We want an electronic permittivity of 10.670 for GaP (zinc blende), within 0.004. The setting to change is the strain along [001] under uniaxial stress. All runs are LDA calculations in the unnamed code. We can only run the calculation at -1.6, -0.8, 0, +0.8 and +1.6 %. No other settings are available.

We start at 0 %. The result is 10.644. We are below the target. To find the direction, we also run at +1.6 %. This gives 10.706. A linear estimate puts the target at about +0.67 %. We choose the nearest setting, +0.8 %. The run gives 10.671. This is close enough to 10.670. The search ends after three runs.